**Determination of the biaxial strain in the (0001) plane at which BeO (wurtzite) reaches a target minimum direct gap**

Target: minimum direct gap of BeO (wurtzite) equal to 10.57 eV, tolerance 0.01 eV. Variable: biaxial strain in the (0001) plane. Method: G0W0@PBEsol. Program: VASP 6.6.1. The geometries are those obtained from an earlier relaxation with PBEsol. Runs are available only at the following settings: -1.5, -1, -0.5 and 0 %.

The first run is made at 0 % and gives 10.39 eV. The first run used a setting at one end of the available range and gave a value below the target. Only settings on one side remain. The next run uses -0.5 % and gives 10.51 eV.

Direction correct, step insufficient. Next run at -1 %: 10.57 eV. The result agrees with the target of 10.57 eV within the tolerance. The search is complete after three runs.